Finding a crystal with a set maximum zone-centre phonon frequency without LO shift among crystals of three elements

This search covers 9 crystals of three elements. The target is a maximum zone-centre phonon frequency without LO shift of 204.7 cm⁻¹, with a tolerance of 10.0 cm⁻¹, and I calculate the candidates singly with SevenNet-l3i5 in SevenNet 0.13.0.

Here are the known values of the bulk modulus for the candidates, taken from earlier calculations.

| candidate | structure | bulk modulus (GPa) |
|---|---|---|
| CrWSi4 | C2/m | 209 |
| La5YO9 | P3m1 | 114 |
| Co4NiRu3 | Amm2 | 224 |
| ZrTi2N | Cmmm | 115 |
| CoNiGe4 | R-3m | 112 |
| Ti3NbSi8 | C222 | 162 |
| In5SbAs4 | Cm | 45 |
| Al7As4P3 | C2 | 77 |
| Mg3ZnSe4 | P4/mmm | 67 |

To choose the next candidate, I relied on earlier results for crystals of three elements: in these, a higher bulk modulus mostly comes with a higher maximum zone-centre phonon frequency without LO shift.

1. The first candidate is CoNiGe4, with a maximum zone-centre phonon frequency without LO shift of 236.7 cm⁻¹.
2. Above target, so the next candidate is Al7As4P3, with a lower bulk modulus of 77 GPa. It gives 411.8 cm⁻¹.
3. The rule of thumb failed for Al7As4P3, whose result moved away from the target. The bulk modulus alone does not settle it, so the search continues. Since the result is too high, I moved to In5SbAs4, whose bulk modulus is lower at 45 GPa. The result is 200.4 cm⁻¹.

This is the crystal I was looking for, so the search ends after three runs.